Goal: a lattice parameter a of 8.406 Å, to within 0.100 Å. The candidates are 9 crystals with the spinel structure. PBE calculations in VASP 6.6.1 are run for one at a time.

The table lists the known mean atomic mass of each candidate:

```
candidate  mean atomic mass (u)
ZnAl2O4                      26
Cr2FeO4                      32
Al2CoO4                      25
ZnCo2Te4                     99
MgIn2S4                      55
ZnCo2S4                      44
ZnCo2Se4                     71
Co2CuS4                      44
Co2CuTe4                     99
```

We can use a trend here. Earlier results for crystals with the spinel structure show that the lattice parameter a is mostly larger where the mean atomic mass is higher. This points to the next candidate.

The search begins with Co2CuTe4. It gives 10.765 Å. The value is above the target. Next is ZnCo2S4, with a lower mean atomic mass of 44 u. It gives 9.631 Å. Above target, so the search turns to a lower mean atomic mass. ZnAl2O4 has 26 u and gives 8.177 Å. The linear estimate is a mean atomic mass of about 29 u. Nearest among the rest is Cr2FeO4, with 32 u. Its result is 8.396 Å. It meets the tolerance. This crystal is the answer, found after four runs.